At which biaxial strain in the plane normal to [111] does the band gap of PbTe (rock salt) come to 0.85 eV, within 0.01 eV? This was determined from r2SCAN calculations in the unnamed plane-wave code. Apart from 0, +0.42, +0.83, +1.25, +1.67, +2.08 and +2.5 %, no settings are accessible to the runs.

At 0 %, a value of 1.09 eV is obtained.

A result that is too high at the edge of the range leaves only one direction open. Accordingly, +0.42 % was chosen next, giving 1.04 eV.

From a straight line through the two most recent results, the target should be met near +2.02 %. The run was made at +2.08 %, the nearest possible setting, giving 0.85 eV.

The result is close enough to the target of 0.85 eV, and three runs were needed in total.